The aim is a lattice parameter a of 2.962 Å (tolerance 0.006 Å) for TaN (WC type), to be reached by adjusting the share of N replaced by C. All runs are carried out with VASP at the LAK level. Calculations are available only at the settings 0, 33.3, 66.7 and 100 %.

The search is begun at 66.7 %, where 3.034 Å is found. The value is above the target, and the direction of change is not yet known, so 33.3 % is tried next. It gives 2.997 Å.

A linear estimate from the last two results places the target near 2 %. The closest setting available is 0 %, which yields 2.960 Å. The tolerance is met, and no further runs are needed. In all, three runs were made.